This search looks for the thickness of a film with (110) faces that brings the mean nearest-neighbour distance of RbBr (rock salt) to 3.3716 Å, to within 0.0060 Å, using PBEsol in SIESTA 5.4.2. Runs are available at 4.8, 9.7, 14.5 and 19.4 Å and at no other settings.

The search begins at 9.7 Å, where the result is 3.3185 Å. Since the value is too low and the direction is not yet known, a second run is made at 4.8 Å. It yields 3.2462 Å. Going that way made things worse, so the search switches sides and lands at 14.5 Å, with a result of 3.3510 Å. That moved in the right direction without quite getting there, and a run further on at 19.4 Å gives 3.3679 Å. With that, the target of 3.3716 Å is met within the tolerance, and four runs turned out to be enough.